This entry documents a search for the strain along a shortest lattice vector under uniaxial stress at which GeBiSbTe4 (single layer) attains a band gap of 0.75 eV (tolerance 0.02 eV), using PBE in PySCF. The search is restricted to the computed settings, namely 0, +0.75, +1.5 and +3 %.

The search begins at 0 %, where the result is 0.87 eV. The search began at the end of the range of settings. That result exceeded the target, which leaves settings in only one direction. Accordingly, +1.5 % followed, with a result of 0.79 eV.

Moving further in the same direction, the next run is made at +3 %. It gives 0.69 eV. Between the adjacent settings +1.5 % and +3 % the result passes 0.75 eV, but neither setting gives a value within the tolerance. The best available is +1.5 %, which gives 0.79 eV. Interpolating linearly between the two suggests that the target would be reached near +2.10 %.